The question was at which strain along [0001] under uniaxial stress the Fermi velocity of CoCuAg2 (R3m) reaches 4.02 ×10⁵ m/s, within 0.01 ×10⁵ m/s. It was answered by calculations with PBE in VASP. The settings at which runs are possible are limited to -3, -2, -1 and 0 %.

First, a run at 0 % was made, giving 4.17 ×10⁵ m/s. Since the first run already used an extreme setting and its value came out too high, the search could only continue in one direction. The next run was made at -1 %, which gave 4.12 ×10⁵ m/s. A linear estimate from the last two runs puts the target at about -3.0 %, so the nearest setting available, -3 %, was used next. It gave 4.02 ×10⁵ m/s. This agrees with the target of 4.02 ×10⁵ m/s within the tolerance. In total, three runs were made.